## A target maximum atomic spin moment among crystals that contain manganese

This search covers 12 crystals that contain manganese. The goal is a maximum atomic spin moment of 2.121 μB, within 0.050 μB. Each candidate is calculated in turn with PBE in GPAW. Before these calculations, all structures had been relaxed with PBEsol. Earlier calculations give the density of states near the Fermi level for every candidate. They are listed here.

\begin{tabular}{lrr}
\hline
candidate & structure & DOS within 0.2 eV of the Fermi level (states/eV per atom) \\
\hline
MnIrSb & half-Heusler & 0.42 \\
La2TiMnS6 & Fm-3m & 0.43 \\
Mn2AlAs3 & P-6m2 & 0.65 \\
Mn5Co4Pt & P4/mmm & 0.75 \\
MnFeCoNi & Pmm2 & 1.15 \\
MnPtSb & half-Heusler & 0.26 \\
Mn3Ga2Co3 & P-4m2 & 1.12 \\
MnNiP & P-62m & 0.60 \\
MnPtTe2 & Pmma & 0.70 \\
MnCo2Ge & Heusler & 0.32 \\
SrMnP2 & P4/nmm & 0.82 \\
SrMn2As2 & P-3m1 & 0.36 \\
\hline
\end{tabular}

For crystals that contain manganese, earlier data link density of states near the Fermi level and maximum atomic spin moment in opposite directions. A higher density of states near the Fermi level mostly comes with a smaller maximum atomic spin moment. The search follows this link. First, La2TiMnS6 is calculated. It gives 2.604 μB. The value exceeds the target. The search moves to a higher density of states near the Fermi level. MnPtTe2 has 0.70 states/eV per atom and gives 3.016 μB. This goes against the rule of thumb. MnPtTe2 moved the result away from the target. Factors other than the density of states near the Fermi level play a part. As the value exceeds the target, a crystal with a higher density of states near the Fermi level is chosen next. This is MnFeCoNi, at 1.15 states/eV per atom, and the result is 2.125 μB. This crystal meets the target. No further candidates were checked.